In this exercise, we look for the biaxial strain in the (001) plane at which AlN (zinc blende) has a mean nearest-neighbour distance of 1.9110 Å, to within 0.0010 Å. The calculations use PBE in the unnamed code. Keep in mind that runs exist for -1.6, -0.8, 0, +0.8 and +1.6 % only.

The first run, at 0 %, gives 1.9063 Å. The current value is too low. We know that stretching a crystal usually moves its atoms apart. That points to +0.8 % as the next setting, and it gives 1.9110 Å. The result is within the tolerance, and the search is finished after two runs.